### Screening of crystals that contain tantalum for a target volume per atom

One of 13 crystals that contain tantalum is to be identified whose volume per atom comes to 12.794 Å³, within 0.700 Å³. The candidates are calculated in turn with PBE in SIESTA. The table below gives the known mean atomic mass of every candidate.

```json
[
  {"candidate": "RbTaCuN2", "structure": "P-4m2", "mean atomic mass (u)": 71.6},
  {"candidate": "ZrTaSi2", "structure": "Pmmn", "mean atomic mass (u)": 82.1},
  {"candidate": "TaSbO5", "structure": "I4mm", "mean atomic mass (u)": 54.7},
  {"candidate": "TaNb4C3N2", "structure": "Amm2", "mean atomic mass (u)": 61.7},
  {"candidate": "KTaSe3", "structure": "cubic perovskite", "mean atomic mass (u)": 91.4},
  {"candidate": "TaCrN2", "structure": "Pmm2", "mean atomic mass (u)": 65.2},
  {"candidate": "TaCd2BiO6", "structure": "R-3", "mean atomic mass (u)": 71.1},
  {"candidate": "TaNbSe5", "structure": "Pm", "mean atomic mass (u)": 95.5},
  {"candidate": "Ta2NbMoP4", "structure": "Pm", "mean atomic mass (u)": 84.3},
  {"candidate": "ZrTaNbGa9", "structure": "Cm", "mean atomic mass (u)": 82.7},
  {"candidate": "TiTa7", "structure": "P2/m", "mean atomic mass (u)": 164.3},
  {"candidate": "LiTaO3", "structure": "P6_322", "mean atomic mass (u)": 47.2},
  {"candidate": "Ta2InCuO6", "structure": "R32", "mean atomic mass (u)": 63.6}
]
```

Within crystals that contain tantalum, those with a higher mean atomic mass have in earlier results mostly shown a larger volume per atom. The next candidate is chosen with this in mind. The first calculation, for TaCd2BiO6, yields a volume per atom of 14.189 Å³. The value lies above the target. Choosing a lower mean atomic mass, the next candidate is Ta2InCuO6 at 63.6 u, giving 12.515 Å³. With this result the search among the crystals is complete, after two runs.